Which of these 10 crystals that contain sodium has a formation energy of -1.314 eV/atom, give or take 0.070 eV/atom? One candidate at a time, PBE calculations in VASP 6.6.1 answer that.

Based on earlier calculations, the candidates have the following mean nearest-neighbour distance:

<table>
<tr><th>candidate</th><th>mean nearest-neighbour distance (Å)</th></tr>
<tr><td>Na2TaBiO6 (P4/mmm)</td><td>2.17</td></tr>
<tr><td>Na6BiSbO8 (P2)</td><td>2.17</td></tr>
<tr><td>K5NaS3 (P-62m)</td><td>2.98</td></tr>
<tr><td>BaNaAl8 (Cmmm)</td><td>2.82</td></tr>
<tr><td>Na3TlTe3 (Pm-3m)</td><td>3.16</td></tr>
<tr><td>Na2LiOs2O6 (R-3)</td><td>2.07</td></tr>
<tr><td>NaAg (Fd-3m)</td><td>3.05</td></tr>
<tr><td>NaLaHf2O6 (Cmmm)</td><td>2.18</td></tr>
<tr><td>Na2TaNbN4 (C2/m)</td><td>2.22</td></tr>
<tr><td>NaLaIrO4 (I4mm)</td><td>2.09</td></tr>
</table>

Among crystals that contain sodium, a larger mean nearest-neighbour distance mostly goes with a higher formation energy, at least in earlier results. That is a useful guide here.

A first run on Na2TaNbN4 yields -0.862 eV/atom. With the last result too high, Na2LiOs2O6 follows (mean nearest-neighbour distance 2.07 Å, which is smaller), and it gives -1.270 eV/atom. It falls within the tolerance, so the crystal has been found.